Effect of biaxial strain in the (001) plane on the in-plane stress of AlGa2As3 (Imm2)

The aim is the biaxial strain in the (001) plane giving AlGa2As3 (Imm2) an in-plane stress of -1.3 GPa, within 0.2 GPa, found by PBEsol calculations in VASP. Values exist only at -2, -1, +1 and +2 %, with no intermediate settings.

At -2 % the result is -2.4 GPa. The value so far is too low. Since more stretching needs more tensile stress, the next run uses -1 %, which gives -1.2 GPa. The target of -1.3 GPa is thus met within the tolerance. The exact target of -1.3 GPa corresponds, by interpolation, to about -1.08 %.